To find which of 12 antimony-doped crystals that contain sulfur came to a substitution energy of 1.315 eV, within 0.050 eV, candidates were calculated singly in UPET with PET-OMat-S. The following table lists the change in volume per atom of every candidate, as obtained in earlier calculations.

```
candidate,crystal structure,defect,change in volume (%)
Zn3HgS4,P-4m2,"Sb-doped, +1.2% biaxial strain in the (001) plane, cell of 32 atoms",1.29
MoSn3S8,R-3m,"Sb-doped, cell of 24 atoms",0.33
ZnHgS2,R3m,"Sb-doped, cell of 28 atoms",3.03
Cd4TeS3,P3m1,"Sb-doped, cell of 32 atoms",1.99
Mg2ZnCdS4,R3m,"Sb-doped, cell of 32 atoms",2.81
B2TeS2,I4_1md,"Sb-doped, cell of 30 atoms",3.39
ZrSiS,P4/nmm,"Sb-doped, cell of 24 atoms",2.53
Zn4TeS3,P-43m,"Sb-doped, cell of 32 atoms",0.51
In2S3,R-3c,"Sb-doped, cell of 40 atoms",2.27
MgPbSeS,R3m,"Sb-doped, cell of 28 atoms",2.49
Zn5HgSe3S3,P3m1,"Sb-doped, cell of 36 atoms",2.02
ReMoTe2S2,Imm2,"Sb-doped, cell of 24 atoms",6.87
```

For antimony-doped crystals that contain sulfur, earlier results indicated that the substitution energy was mostly higher where the change in volume per atom was larger. This rule guided the search.

Sb-doped In2S3 was calculated first. Its substitution energy was 2.163 eV. To bring the value down, Sb-doped MoSn3S8 was calculated next, its change in volume per atom being 0.33 % and thus smaller. The result was 0.338 eV. Drawing a straight line through the previous two results pointed to a change in volume per atom of about 1.37 %. Among those left, Sb-doped Zn3HgS4 (1.29 %) was closest. Its result was 1.282 eV. The search ended here, since this was the crystal that had been sought.